# Finding the share of O replaced by S that gives Li2O (antifluorite) a chosen mean nearest-neighbour distance

To find the share of O replaced by S at which Li2O (antifluorite) has a mean nearest-neighbour distance of 2.267 Å within 0.020 Å, runs at several settings are calculated with PBE in the unnamed plane-wave code. Calculations are available only at 0, 25, 50, 75 and 100 %.

The calculation at 50 %, the first in the series, gives 2.196 Å. The value is too low, and a single run does not tell which direction to take, so a second run follows at 0 %, giving 2.003 Å. On a straight line through the last two runs, the target falls at roughly 68 %. The next run is therefore at 75 %, which gives 2.265 Å. That is close enough to the target of 2.267 Å, and the search stops here.